This part of the report searches for the biaxial strain in the (0001) plane that gives GaBAs2 (R3m) a volume per atom of 18.376 Å³, within 0.050 Å³, based on calculations with r2SCAN in GPAW. Only the settings 0, +0.8, +1.6 and +2.4 % were available for the runs.

The search begins at 0 %, where the result is 18.229 Å³.

It is known that stretching a crystal usually gives it more volume. As the current value was too low, this pointed towards +0.8 %, and that run returned 18.470 Å³.

Neither 0 % nor +0.8 % meets the tolerance, although the target of 18.376 Å³ lies between their results and the two settings are neighbours. The closest result is 18.470 Å³, from +0.8 %. Drawing a straight line between both results gives about +0.49 % for the target.